# The biaxial strain in the (001) plane at which Al3CoCu (I4mm) reaches a given strain normal to the plane

To find the biaxial strain in the (001) plane at which Al3CoCu (I4mm) has a strain normal to the plane of -1.630 % (within 0.400 %), calculations were run with PBE using CP2K. The settings covered by the runs are -2, -1, +1 and +2 %. No other settings can be checked with this data.

The search starts at -2 %, where the result is 3.804 %. The current value is too high, and a crystal that is stretched in a plane usually gets thinner across it. The search therefore moves to +1 %, which gives -1.423 %. This meets the target of -1.630 % within the tolerance. The search took two runs in total.